Which of 9 crystals that contain germanium has a density of 8.08 g/cm³, within 0.20 g/cm³? To answer this, the candidates are calculated one at a time with RPBE in GPAW. The table lists each candidate with its mean atomic mass, which is already known.

| candidate | mean atomic mass (u) |
|---|---|
| GeSnO4 (Cmmm) | 42.6 |
| MoGe2 (Pnma) | 80.4 |
| MgGeN2 (P3m1) | 31.2 |
| GeSn3Pb2 (Imm2) | 140.5 |
| HfSi2GeO8 (Cmm2) | 36.3 |
| Si3Ge (P-4m2) | 39.2 |
| PdRuGe2 (Pmn2_1) | 88.2 |
| SiGe (R-3m) | 50.4 |
| SiGe2Sn (P-4m2) | 73.0 |

The choice is guided by earlier results. For crystals that contain germanium, those with a higher mean atomic mass mostly show a higher density.

The first calculation is for MgGeN2. Its density is 4.09 g/cm³. This falls short of the target. The next crystal, PdRuGe2, has a higher mean atomic mass of 88.2 u. Its result is 9.19 g/cm³. A straight line through the last two results puts the target at a mean atomic mass of about 75.8 u. Of the candidates left, SiGe2Sn comes nearest, at 73.0 u. It gives 4.59 g/cm³. On a straight line through the last two points, the target lies at a mean atomic mass of about 84.5 u. MoGe2, with 80.4 u, is nearest among those left. Its result is 8.21 g/cm³. So this crystal meets the target of 8.08 g/cm³. The search stops.